**The formation energy across crystals of space group I-42m: locating a target value**

Objective: one of 11 crystals of space group I-42m with a formation energy of -0.736 eV/atom, to within 0.100 eV/atom. Method: mBEEF in VASP 6.6.1, one candidate per run.

For each candidate, the mean nearest-neighbour distance is available from earlier calculations and is given in the table below.

```
candidate,mean nearest-neighbour distance (Å)
SrCaTi2O6,2.0731
Zr3SnO8,2.0345
Al4CN2O,1.9007
ZrSn3O8,2.0242
Al4SeCN2,1.9906
BaNa2SiSe4,2.5571
BaNa2SiS4,2.4220
Mn2AlAgO4,1.9190
AlCd2AgO4,1.9594
GaAgHg2Te4,2.7118
BaNa2SiTe4,2.7898
```

Candidates are ordered using a trend found earlier for crystals of space group I-42m, in which a larger mean nearest-neighbour distance mostly goes with a higher formation energy.

The first calculation, for SrCaTi2O6, yields -3.428 eV/atom. The value falls short of the target. GaAgHg2Te4, whose mean nearest-neighbour distance is larger at 2.7118 Å, is calculated next. It gives -0.307 eV/atom. The last two points, taken as linear, give a mean nearest-neighbour distance of about 2.6240 Å for the target. The nearest remaining candidate, BaNa2SiSe4 with 2.5571 Å, gives -1.338 eV/atom. Over three runs, the search yields no match. A mean nearest-neighbour distance between 2.5571 Å and 2.7118 Å is indicated for the sought crystal by the data obtained and by the search rule. Among the untried candidates, none lies within these bounds. GaAgHg2Te4 gives the closest result, -0.307 eV/atom.